# Screening of crystals that contain tellurium for Debye temperature

Among 11 crystals that contain tellurium, a crystal with a Debye temperature of 295.7 K within 7.0 K is sought. The Debye temperature is obtained for one candidate after another from PET-MAD-S 1.6+D3(BJ) calculations in UPET. Earlier calculations provide the mean nearest-neighbour distance for each candidate. These values are given in the following table.

```
candidate,structure,mean nearest-neighbour distance (Å)
AlCuTeS,P-4,2.3910
MgZnCd2Te4,I-4,2.7001
MgCdHgTe3,C222,2.7978
Cd2CuAg3Ge2Te8,C2,2.6476
Mg4HgTe5,Imm2,2.7811
Mg2ZnCdTe4,P-4m2,2.7317
Al2Cu2TeSeS2,P1,2.3415
Ga2CuAgTe3Se,Pc,2.5047
AlCdAgHgTe4,I-4,2.6913
Al4Cu4TeSe3S4,P1,2.3273
Cd4HgTe4Se,Imm2,2.7519
```

Earlier results for crystals that contain tellurium show that those with a larger mean nearest-neighbour distance mostly have a lower Debye temperature. This guides the choice of the next candidate.

The search begins with Cd2CuAg3Ge2Te8. Its Debye temperature is calculated as 164.2 K.

To raise the result, the next crystal has a smaller mean nearest-neighbour distance: Al4Cu4TeSe3S4, at 2.3273 Å. Its calculation gives 323.2 K.

From a straight line through the previous two results, the target should lie at a mean nearest-neighbour distance of about 2.3827 Å. The nearest remaining crystal, AlCuTeS at 2.3910 Å, gives 293.0 K.

This crystal meets the target of 295.7 K within the tolerance and is the one sought.